# Finding the biaxial strain in the (0001) plane at which ZnSiN2 (R-3m) has the desired minimum direct gap

The aim is to find the biaxial strain in the (0001) plane at which the minimum direct gap of ZnSiN2 (R-3m) comes to 2.89 eV, within 0.02 eV. Calculations with PBEsol in VASP are used for this. Runs can be carried out at the following settings only: -1.6, -0.8, 0, +0.8 and +1.6 %.

Starting at -1.6 %, the result is 3.00 eV.

The first value, obtained at the extreme setting, exceeds the target. Only one side is left open, and the next run, with -0.8 %, gives 2.89 eV.

This is within the tolerance, and the search ends here.